# Selecting from crystals that contain germanium by bulk modulus

Among 8 crystals that contain germanium, one with a bulk modulus within 4.00 GPa of 174.38 GPa is sought. Calculations with LDA in GPAW are run for one candidate at a time. Listed below is the formation energy of the candidates, as found in earlier calculations.

```json
[
  {"candidate": "TiTaGe2", "structure": "Amm2", "formation energy (eV/atom)": -0.3701},
  {"candidate": "LiAlGe", "structure": "half-Heusler", "formation energy (eV/atom)": -0.3281},
  {"candidate": "ZrGeO4", "structure": "I-4m2", "formation energy (eV/atom)": -2.8149},
  {"candidate": "Si2GeSnC2", "structure": "P3m1", "formation energy (eV/atom)": 0.3971},
  {"candidate": "Si4Ge3C", "structure": "P-43m", "formation energy (eV/atom)": 0.2132},
  {"candidate": "SiGe", "structure": "R-3m", "formation energy (eV/atom)": 0.0153},
  {"candidate": "TiNiGe", "structure": "half-Heusler", "formation energy (eV/atom)": -0.7849},
  {"candidate": "SiGe", "structure": "NiAs type", "formation energy (eV/atom)": 0.2902}
]
```

The choice of candidates follows a pattern seen in earlier results for crystals that contain germanium: a higher formation energy mostly comes with a lower bulk modulus. The search begins with SiGe (R-3m), which gives 85.56 GPa. With the result too low, TiNiGe follows, having a lower formation energy of -0.7849 eV/atom. It gives 174.60 GPa. That makes it the crystal sought, and the search stops after two runs.